The task is to find the biaxial strain in the (0001) plane at which the minimum optical phonon frequency of Si3Ge (R3m) reaches 137 cm⁻¹, within 1 cm⁻¹. Each run is a Tersoff calculation in LAMMPS. The set of permitted settings is limited to -3, -1.5, 0, +1.5 and +3 %.

A first calculation at 0 % gives 144 cm⁻¹.

With one result too high and no direction known, the next run goes to +3 %. It gives 137 cm⁻¹. The target of 137 cm⁻¹ is met within the tolerance after two runs.